The task is to find, among 13 crystals that contain zinc, one with a band gap of 4.57 eV, within 0.20 eV. Candidates are calculated one by one with HSE06@PBE in GPAW 26.7.0. Before these calculations, the structures had been relaxed with PBE. The table lists the mean atomic mass of each candidate, which is already known:

| candidate | mean atomic mass (u) |
|---|---|
| Mg2Zn2TeSeS2 (P1) | 56.26 |
| ZrZnSeC (P3m1) | 61.90 |
| Zn2SeO (Cmmm) | 56.43 |
| Mg3ZnO4 (P-43m) | 25.29 |
| MgZnO2 (I4_1/amd) | 30.42 |
| ZnCl2 (I-42d) | 45.43 |
| ZnBeCd2Se4 (Pm) | 76.89 |
| Mg2Zn2SiGeO8 (Imm2) | 29.15 |
| ZnCd2TeSe2 (Imm2) | 95.96 |
| Zn5Te3Se2 (Cm) | 86.76 |
| RbZnF3 (cubic perovskite) | 41.57 |
| Mg5ZnO6 (P31m) | 23.57 |
| Na2ZnGeO4 (C2/m) | 31.00 |

The choice is guided by earlier results. For crystals that contain zinc, a higher mean atomic mass mostly means a smaller band gap.

For the first candidate, Na2ZnGeO4, the band gap is 3.48 eV. Below target. We move to a lower mean atomic mass and calculate Mg5ZnO6, at 23.57 u. This gives 4.56 eV. The result matches the target within the tolerance. The search ends with this crystal after two runs.